Which of 10 crystals of three elements has a density of 7.054 g/cm³, within 0.400 g/cm³? The density is calculated with LDA in SIESTA, one candidate at a time.

The mean atomic mass of each candidate is already known. The table lists it.

```
candidate        mean atomic mass (u)
Nb2CN (P-3m1)                   52.96
MoSnS4 (P-6m2)                  57.15
LiTlI2 (P4/mmm)                116.28
Ta2VN3 (R32)                    75.81
TiBeN2 (P-6m2)                  21.22
V6PN2 (P312)                    40.52
MgZnS2 (P4/mmm)                 38.45
AgAu2Sn (P-6m2)                155.13
ZrSi2O6 (C222)                  27.04
GeSnS2 (R-3m)                   63.86
```

In earlier results for crystals of three elements, the mean atomic mass and the density mostly rise together. A higher mean atomic mass thus points to a higher density. This guides the choice.

The search begins with MgZnS2, which gives a density of 3.905 g/cm³. Since the result is too low, Ta2VN3 comes next. Its mean atomic mass of 75.81 u is higher. The calculation gives 12.900 g/cm³. From the last two results, a linear estimate gives a mean atomic mass of about 51.53 u. Among the remaining crystals, Nb2CN is nearest, at 52.96 u. The calculation gives 8.288 g/cm³. A linear estimate from the last two results points to a mean atomic mass near 46.85 u. The closest remaining candidate is V6PN2 (40.52 u). Its result is 5.942 g/cm³. The target was 7.054 g/cm³. By the data and the search rule, the wanted mean atomic mass lies between 40.52 u and 52.96 u. None of the remaining candidates lies in this range. The closest was V6PN2, at 5.942 g/cm³. So the search found no crystal.